The pressure is varied until the calculated minimum direct gap of SrTa2Bi2O9 (I4/mmm) comes within 0.004 eV of 3.154 eV. All runs use r2SCAN in VASP. The setting can take only the values 0, 2, 4 and 6 GPa, and no others are available for calculation.

A first calculation at 6 GPa gives a value of 3.025 eV. The value from the first run was too low, and that run already used an extreme setting. So the search can only go one way. 2 GPa comes next and gives 3.145 eV. The change was in the right direction but insufficient. Continuing to 0 GPa gives 3.154 eV. This result lies within the tolerance, and the search ended.

In order of execution, the runs were as follows.

```
pressure (GPa)  minimum direct gap (eV)
6                                 3.025
2                                 3.145
0                                 3.154
```